## Matching a target minimum optical phonon frequency within a set of crystals that contain gallium

We want to find, among 11 crystals that contain gallium, one with a minimum optical phonon frequency of 42.6 cm⁻¹ (within 3.0 cm⁻¹). Each candidate is calculated in turn using r2SCAN in GPAW 26.7.0. For each candidate we already have the bulk modulus from earlier calculations:

```
candidate,structure,bulk modulus (GPa)
Ga2InSb3,P3m1,49
SrGaGeH,P3m1,53
AlGaAu,half-Heusler,111
Ga3InAs4,P-43m,71
GaIn2Sb2As,Imm2,51
LiGa3,Cu3Au type,57
Al3Ga3As5P,P3m1,78
Ga2InSb2As,I-4m2,55
AlGaInSb3,P3m1,51
Al3GaSb2As2,Pm,64
GaP,wurtzite,90
```

Earlier results show that, for crystals that contain gallium, those with a higher bulk modulus mostly have a higher minimum optical phonon frequency. The choice of candidates follows this. Starting with Al3GaSb2As2, the calculated minimum optical phonon frequency is 56.3 cm⁻¹. Since the result is too high, I moved to a crystal with a lower bulk modulus, namely Ga2InSb2As (55 GPa), which gives 43.0 cm⁻¹. With this result the crystal counts as a match for 42.6 cm⁻¹, and no further candidates need to be checked.